Calculations with PBEsol, performed in VASP 6.6.1, are used to locate the strain along [110] under uniaxial stress at which CdTe (rock salt) has a mean nearest-neighbour distance of 2.9971 Å, within 0.0007 Å. Within this study, a crystal can be computed at -2.25, -1.5, -0.75 and 0 % only.

An initial run is made at -1.5 %, and it gives 2.9924 Å. It is well established that stretching a crystal usually moves its atoms apart. As the current result was too low, the setting 0 % was the sensible next choice, and it returned 3.0016 Å. Drawing a straight line through the last two points places the target near -0.73 %. The run is made at -0.75 %, the nearest possible setting, and returns 2.9969 Å. The value is acceptably close to 2.9971 Å, and no further runs are required.